We look for the biaxial strain in the (0001) plane that gives Ni4Si3Ge (R3) an in-plane stress of -3.219 GPa, to within 0.600 GPa. Each run is an r2SCAN calculation in VASP. Only a limited set of settings is available. It consists of -2.4, -1.2, +1.2 and +2.4 %.

Run one is at +1.2 %. It yields 2.996 GPa. Here the result is too high. It is known that more stretching needs more tensile stress. Following this, we try -2.4 %. It yields -7.146 GPa. The linear estimate from the last two runs is -1.0 %. Nearest to that is -1.2 %, which gives -3.427 GPa. That is close enough to -3.219 GPa. The search stops after three runs.